## Which of the crystals that contain calcium has the wanted elastic constant C11

Here we search 9 crystals that contain calcium for an elastic constant C11 of 68 GPa, allowing 8 GPa. The calculations use MACE-MPA-0 in MACE and treat one candidate at a time. Before starting, it helps to recall the formation energy of the candidates, known from earlier calculations:

| candidate | structure | formation energy (eV/atom) |
|---|---|---|
| Ca4BiAsO | I4mm | -1.6553 |
| CaZn3O4 | I-42m | -1.8974 |
| CaIrSO2 | P4/mmm | -1.1263 |
| CaTa2Pb2 | P4/nmm | 0.6233 |
| CaBeO2 | I-42d | -2.8059 |
| Ca4Te3Se | Pm-3m | -1.7443 |
| Ca2MgZn2O5 | R3m | -2.2619 |
| Ca5S4O | I4/mmm | -2.2427 |
| CaZn10Cd | P6/mmm | -0.0650 |

In earlier results for crystals that contain calcium, crystals whose formation energy is higher mostly have an elastic constant C11 that is lower. This gives us a reasonable order in which to try the candidates.

We start the search with CaIrSO2 and obtain 284 GPa. We are above the target, and a crystal with a higher formation energy comes next: CaTa2Pb2, at 0.6233 eV/atom. Its result is 62 GPa. This is close enough to the target, so we have found the crystal in question.